## Selecting among films with (111) faces by their electron affinity

This page records a search among 11 films with (111) faces for an electron affinity of 0.996 eV (tolerance 0.100 eV). Each candidate was calculated individually with PBE0@PBE as implemented in GPAW. The geometries were taken from an earlier relaxation performed with PBEsol.

The following table lists the band gap of each candidate, taken from earlier calculations.

```json
[
  {"candidate": "Si(111)", "crystal structure": "diamond", "film": "6.3 Å, H-capped", "band gap (eV)": 2.737},
  {"candidate": "Ca2OsH6(111)", "crystal structure": "Fm-3m", "film": "8.3 Å", "band gap (eV)": 4.465},
  {"candidate": "SrF2(111)", "crystal structure": "fluorite", "film": "10.0 Å", "band gap (eV)": 9.195},
  {"candidate": "Si3H(111)", "crystal structure": "–", "film": "9 Å, H-capped, H at the surface", "band gap (eV)": 2.348},
  {"candidate": "Li2Se(111)", "crystal structure": "antifluorite", "film": "6.9 Å", "band gap (eV)": 4.729},
  {"candidate": "Si3Br(111)", "crystal structure": "–", "film": "9 Å, H-capped, Br at the surface", "band gap (eV)": 2.156},
  {"candidate": "Mg4Be2Ge3(111)", "crystal structure": "–", "film": "11 Å, Be at the surface", "band gap (eV)": 1.399},
  {"candidate": "Si3Cl(111)", "crystal structure": "–", "film": "9 Å, H-capped, Cl at the surface", "band gap (eV)": 2.186},
  {"candidate": "C(111)", "crystal structure": "diamond", "film": "10.3 Å, H-capped", "band gap (eV)": 4.077},
  {"candidate": "Mg2Ge(111)", "crystal structure": "–", "film": "11 Å, Mg at the surface", "band gap (eV)": 1.531},
  {"candidate": "Si3F(111)", "crystal structure": "–", "film": "9 Å, H-capped, F at the surface", "band gap (eV)": 2.145}
]
```

Within films with (111) faces, the band gap and the electron affinity have mostly moved in opposite directions in earlier results, those with a larger band gap having a smaller electron affinity. The next candidate is chosen accordingly.

The value obtained for Si3H(111), the starting candidate, is 3.150 eV. As the result exceeds the target, the search moves to a larger band gap. The next candidate, Li2Se(111) (4.729 eV), yields 0.944 eV. Since the value is within the tolerance, this crystal is identified as the one sought, and no further candidates need to be examined.